Looking among 9 crystals of three elements for an effective electron mass of 0.39 mₑ within 0.01 mₑ. Effective electron mass is calculated for one candidate at a time, with PBEsol in Elk.

From earlier calculations, the candidates have the following minimum direct gaps.

| candidate | structure | minimum direct gap (eV) |
|---|---|---|
| Mg3Ag2Te4 | P-43m | 0.81 |
| BaTiO3 | cubic perovskite | 1.88 |
| TiCoBi | half-Heusler | 1.64 |
| K2IBr | P4/mmm | 4.01 |
| AlInP2 | P3m1 | 1.55 |
| RbLiO | P4/nmm | 1.11 |
| CaZn2P2 | P-3m1 | 1.02 |
| HgPbS2 | P-4m2 | 0.94 |
| Mg3ZnSe4 | Cmmm | 0.65 |

Among crystals of three elements, a larger minimum direct gap has mostly gone with a larger effective electron mass in earlier results. The choice follows this. Run 1 is Mg3ZnSe4, with effective electron mass at 0.24 mₑ. That is too low, so the next candidate has a larger minimum direct gap: HgPbS2, with 0.94 eV. It gives 0.26 mₑ. The result is too low, so CaZn2P2 follows, its minimum direct gap larger at 1.02 eV. Result 0.32 mₑ. The value lies below the target, and a candidate with a larger minimum direct gap is taken: RbLiO (1.11 eV), which gives 0.40 mₑ. It is within tolerance, so this is the crystal sought.